Finding the strain along [0001] under uniaxial stress that gives AlCu2Ag2 (R3m) the wanted mean nearest-neighbour distance

We seek the strain along [0001] under uniaxial stress at which AlCu2Ag2 (R3m) attains a mean nearest-neighbour distance of 2.6275 Å to within 0.0020 Å, determining it through PBEsol calculations in Quantum ESPRESSO. Only the settings 0, +1.2, +2.4 and +3.6 % are accessible to the calculations, which restricts the comparison to these points.

The search begins at 0 %, where the result is 2.5947 Å. The result so far was too low, and since stretching a crystal usually moves its atoms apart, the next run used +2.4 %, which gave 2.6177 Å.

Linear estimation from the two most recent results places the target near +3.4 %. The closest setting on offer is +3.6 %, where the result is 2.6263 Å. This value is within the tolerance of the target, so no further runs were needed, and the search was complete after three runs.